Sought: the share of Br replaced by Cl at which the electron affinity of CdGeBr6 (single layer) reaches 5.4 eV, within 0.1 eV. This is answered by calculations with r2SCAN in VASP. A separate PBEsol relaxation preceded these calculations. Calculations are possible at 0, 33.3, 66.7 and 100 % and at no other setting.

At 100 %, the first result is 4.9 eV.

The result from the first run, made at one end of the settings, is too low. The search is thus confined to one side, and 33.3 % follows. The value obtained is 5.2 eV.

The step went the right way and fell short, so 0 % is tried next. It gives 5.4 eV.

This result lies within the tolerance, so no further runs are needed. Total: three runs.